**Target density of states near the Fermi level for FeBiI (Pmn2_1): search over strain along [001] under uniaxial stress**

For FeBiI (Pmn2_1), the strain along [001] under uniaxial stress giving a density of states near the Fermi level of 0.84 states/eV per atom within 0.01 states/eV per atom is located by calculations with PBEsol in VASP 6.6.1. Calculations are available only at the following settings: -2.25, -1.5, -0.75 and 0 %.

The search starts at 0 %, with a result of 0.73 states/eV per atom.

The first run used the extreme setting at one end of the available range, and its value was already too low. Only settings on one side of it could therefore raise the value, and the next run used -0.75 %, which gave 0.76 states/eV per atom.

From a straight line through the two latest runs, the target lies at about -2.75 %. The nearest setting available is -2.25 %. It gives 0.84 states/eV per atom.

The result agrees with the target of 0.84 states/eV per atom within the tolerance, so no further runs were made.